I searched 11 crystals of two elements for one with a longitudinal speed of sound of 3.665 km/s, allowing 0.300 km/s either way. The longitudinal speed of sound of each candidate came from a separate LDA calculation in CP2K.

Here is the volume per atom of each candidate, taken from earlier calculations:

| candidate | structure | volume per atom (Å³) |
|---|---|---|
| SiO2 | R32 | 15.532 |
| BSb | zinc blende | 17.451 |
| SiC | rock salt | 7.985 |
| CoBi | NiAs type | 17.872 |
| BP | wurtzite | 11.321 |
| Ni3Si | Cu3Au type | 10.066 |
| YSn3 | Cu3Au type | 24.293 |
| ZnP4 | P2_1/c | 17.455 |
| VB | rock salt | 9.316 |
| ZnS | P6_222 | 16.924 |
| NiS | rock salt | 12.177 |

A helpful pattern from earlier work on crystals of two elements is that those with a larger volume per atom mostly have a lower longitudinal speed of sound. We can use that to decide which candidate to try. The search begins with Ni3Si. Its longitudinal speed of sound is 7.157 km/s. Too high, so the next choice is a crystal whose volume per atom is larger. That is ZnS, at 16.924 Å³, and it comes out at 5.749 km/s. This is more than the target, which points toward a larger volume per atom. CoBi, with 17.872 Å³, gives 4.121 km/s. The value is too high. Going to a larger volume per atom leads to YSn3 at 24.293 Å³, which gives 3.604 km/s. This crystal is the answer, since its result is within the tolerance of the target.